Which of 9 bismuth-doped crystals that contain nitrogen has a change in volume per atom of 4.59 %, within 0.20 %? We calculate the change in volume per atom for one candidate at a time, with PBE in VASP 6.6.1. The table below lists the distance to the site's neighbours of every candidate, taken from earlier calculations.

| candidate | crystal structure | defect | mean distance to neighbours (Å) |
|---|---|---|---|
| AlGa2As2N | Imm2 | Bi-doped, cell of 30 atoms | 2.636 |
| HfNbCN | R3m | Bi-doped, cell of 28 atoms | 2.406 |
| HfTiCN | P4/mmm | Bi-doped, cell of 32 atoms | 2.396 |
| TaNbVN3 | R3 | Bi-doped, cell of 24 atoms | 2.406 |
| Si3GeSn2N8 | Pm | Bi-doped, cell of 28 atoms | 2.162 |
| ZrTi2N3 | Immm | Bi-doped, cell of 30 atoms | 2.366 |
| TaN | WC type | Bi-doped, cell of 36 atoms | 2.440 |
| Si3N4 | Fd-3m | Bi-doped, cell of 28 atoms | 2.190 |
| Si2GeN4 | Cc | Bi-doped, cell of 28 atoms | 2.173 |

In earlier results for bismuth-doped crystals that contain nitrogen, the change in volume per atom mostly falls as the distance to the site's neighbours rises, so a larger distance to the site's neighbours points to a smaller change in volume per atom. This guides our choice.

We start with Bi-doped TaNbVN3. Its change in volume per atom comes out as 3.96 %.

Since the value is too low, the next candidate has a smaller distance to the site's neighbours: Bi-doped HfTiCN with 2.396 Å, giving 3.85 %.

The rule of thumb fails for Bi-doped HfTiCN: its result moved away from the target. The distance to the site's neighbours is not the whole story, so we go on. Since the value is too low, the next candidate has a smaller distance to the site's neighbours: Bi-doped ZrTi2N3 with 2.366 Å, giving 4.63 %.

That is close enough to the target of 4.59 %, so this crystal is the answer.